Finding the biaxial strain in the (001) plane that gives TiO2 (I4_1/amd) the wanted mean nearest-neighbour distance

We look for the biaxial strain in the (001) plane that gives TiO2 (I4_1/amd) a mean nearest-neighbour distance of 1.912 Å, within 0.003 Å. Each run is a PBEsol calculation in VASP 6.6.1. Only the settings -3, -1.5, 0, +1.5 and +3 % can be used for the runs.

We start at 0 %. The result is 1.930 Å. With -1.5 % we get 1.911 Å. We chose this setting because the last value was too high and stretching a crystal usually moves its atoms apart. This is close enough to 1.912 Å. We stop after two runs. By interpolation between the runs, the value 1.912 Å lies at about -1.42 %.